# Searching crystals of three elements for a chosen maximum zone-centre phonon frequency without LO shift

Calculations with PET-OMAD-S in UPET are used to find which of 13 crystals of three elements has a maximum zone-centre phonon frequency without LO shift of 884 cm⁻¹. Candidates are taken one by one, and a deviation of up to 30 cm⁻¹ is accepted.

Known values of the mean nearest-neighbour distance, from earlier calculations, are listed for each candidate below.

```
candidate	mean nearest-neighbour distance (Å)
Sr6HfO8 (Fm-3m)	2.328
Li2ScAg2 (C2/m)	2.724
BaAuSb (P6_3/mmc)	3.022
CaWO4 (I4_1/a)	1.902
ZrSiO (P4/nmm)	2.229
ReW3O12 (Amm2)	1.835
Li2ZnIr (F-43m)	2.560
TiNbMo2 (Imm2)	2.684
NaAgCl2 (Amm2)	2.622
LuAlSn (Imma)	2.889
CdSiAs2 (I-42d)	2.434
MgHgO2 (R-3m)	2.005
Mg4CdS5 (R3m)	2.453
```

In crystals of three elements, as earlier results show, the maximum zone-centre phonon frequency without LO shift mostly falls as the mean nearest-neighbour distance rises: a larger mean nearest-neighbour distance goes with a lower maximum zone-centre phonon frequency without LO shift. This guides the search. The first calculation, for NaAgCl2, gives 210 cm⁻¹. Since the value is too low, ReW3O12 is chosen next for its smaller mean nearest-neighbour distance, 1.835 Å. It gives 1005 cm⁻¹. A linear estimate through the last two points gives a mean nearest-neighbour distance of about 1.955 Å. The nearest candidate still untried is MgHgO2, at 2.005 Å, and it gives 655 cm⁻¹. The last two results, on a straight line, point to a mean nearest-neighbour distance of about 1.894 Å. Among those left, CaWO4 is closest with 1.902 Å. Its result is 897 cm⁻¹. That settles it: this is the crystal that was looked for.